Task: find the strain along [100] under uniaxial stress at which the transverse strain of HfTa2NbC4 (Cmmm) reaches −0.7 %, within 0.1 %. Calculations use PBE in SIESTA 5.4.2. Only -3, -1.5, +1.5 and +3 % are available as settings for the runs.

Starting at −3 %, the result is 0.7 %. The result so far is too high, and a crystal that is stretched in one direction usually shrinks across it. On that basis the search continues with −1.5 %, which returns 0.4 %. By a linear estimate the target lies at about +4.0 %. The nearest setting, +3 %, is run next and gives −0.7 %. This agrees with the target within tolerance, which ends the search.